Target: an elastic constant C12 of 34 GPa, within 6 GPa, among 12 crystals of two elements. Each candidate is calculated in turn with PBEsol in the unnamed plane-wave code. Known volume per atom of the candidates, from previous calculations:

| candidate | structure | volume per atom (Å³) |
|---|---|---|
| LuAl3 | Cu3Au type | 17.791 |
| ZrHf5 | P-6m2 | 21.750 |
| TaW7 | Im-3m | 15.876 |
| SnTe | R3m | 31.073 |
| LiLu | CsCl type | 22.954 |
| VSi2 | I4/mmm | 12.507 |
| Si7Sn3 | R3m | 24.004 |
| GeSn | wurtzite | 28.535 |
| RuMo | P4/mmm | 14.343 |
| Ta3Ir | Pm-3n | 16.719 |
| V2Ga | I4/mmm | 13.454 |
| Ti4Al3 | P6_3/m | 15.960 |

Among crystals of two elements, a larger volume per atom has mostly gone with a lower elastic constant C12 in earlier results. The choice is guided by this.

For TaW7, taken first, the elastic constant C12 is 198 GPa.

Since the last value exceeds the target, a candidate with a larger volume per atom is chosen. SnTe (31.073 Å³) gives 19 GPa.

From a straight line through the two latest results, a volume per atom of about 29.800 Å³ is expected to meet the target. GeSn, with 28.535 Å³, is nearest among the remaining ones. Result: 35 GPa.

With 35 GPa, GeSn meets the target. This took three runs.